The transverse speed of sound of crystals of four elements and the search for a target value

This part of the report searches 12 crystals of four elements for one with a transverse speed of sound of 3.73 km/s, within 0.10 km/s, and the transverse speed of sound of each candidate is calculated in turn with PET-OMAD-S in UPET. From earlier calculations, the volume per atom is available for every candidate, as shown in the following table.

\begin{tabular}{lr}
\hline
candidate & volume per atom (Å³) \\
\hline
Zr2Hf2CN3 (C2/m) & 11.79 \\
SiGeSnN4 (Pm) & 13.01 \\
Sr3Ca3V4O14 (Cmmm) & 11.63 \\
Nb3V3CN5 (Cm) & 9.51 \\
Ga4CdBi4S (R3m) & 30.27 \\
HgSnAsN (P3m1) & 22.11 \\
Na3ScIn2S6 (C2/m) & 20.45 \\
InBSbP (R3m) & 21.44 \\
ZrHfW2Mo2 (Imm2) & 17.85 \\
Sc2GaIn2N5 (R-3m) & 11.36 \\
HfTa6NbC4 (Cm) & 13.86 \\
Zn5TeSe3S (Imm2) & 22.77 \\
\hline
\end{tabular}

Previous results for crystals of four elements reveal a tendency for a larger volume per atom to accompany a lower transverse speed of sound, and the candidates were chosen with this in mind.

The search begins with HgSnAsN, for which the calculation gives 1.87 km/s.

The value is below the target, so the search moves to a candidate with a smaller volume per atom. This is Nb3V3CN5, whose volume per atom is 9.51 Å³, and it gives 4.78 km/s.

From a linear estimate based on the last two results, the target lies at a volume per atom of about 14.06 Å³. I therefore chose HfTa6NbC4, the nearest remaining candidate with 13.86 Å³, which gives 2.71 km/s.

According to a straight line through the last two results, a volume per atom of about 11.72 Å³ should meet the target. The closest of the remaining crystals is Zr2Hf2CN3, with 11.79 Å³, which gives 3.79 km/s.

That is within the tolerance, which identifies this crystal as the one being searched for.